**Finding the share of Sn replaced by Sb at which InAuSn (Amm2) reaches a given lattice parameter c**

The task is to determine at which share of Sn replaced by Sb the lattice parameter c of InAuSn (Amm2) comes to 13.542 Å within 0.008 Å. Each run is a MACE-MPA-0 calculation in MACE. Runs are available only at 0, 25, 50 and 75 %, and no intermediate settings may be used.

Starting at 0 %, we find 13.498 Å.
The first run sat at the very edge of the available settings, and its value came out too low. That leaves only one direction in which to move, so the next run uses 25 %. The result is 13.540 Å.
Since this is close enough to the target of 13.542 Å, no further runs are needed.